Search over share of As replaced by P for a set band gap of GaAlAs2 (Cm)

The task is to find the share of As replaced by P for which the band gap of GaAlAs2 (Cm) equals 1.404 eV, allowing 0.003 eV. Runs are done with AM05 in SIESTA. These calculations use geometries relaxed earlier with PBEsol. Calculations are limited to the settings 0, 16.7, 66.7, 83.3 and 100 %.

Began at 66.7 % and got 1.413 eV. Result above target, direction not yet known. A further run at 0 % gives 1.189 eV. With the target between the values at 0 % and 66.7 %, the next run is at 16.7 %. That gives 1.405 eV. This is close enough to 1.404 eV, so the search ends here, after three runs. The runs, interpolated, would give exactly 1.404 eV at about 16.6 %.